# The minimum direct gap of AlGa3O6 (R3) as a function of biaxial strain in the (0001) plane

We ask at which biaxial strain in the (0001) plane the minimum direct gap of AlGa3O6 (R3) reaches 2.8 eV, within 0.1 eV, and answer with PBEsol calculations in GPAW. Before these calculations, we relax the crystal structures with PBE. Runs are available at -1.5, 0, +1.5 and +3 % and at no other setting.

We start at 0 % and obtain 3.1 eV.

Since the value exceeds the target and one run gives no direction, we add a run at +1.5 %. It returns 2.8 eV. This falls inside the tolerance, and no further run is needed.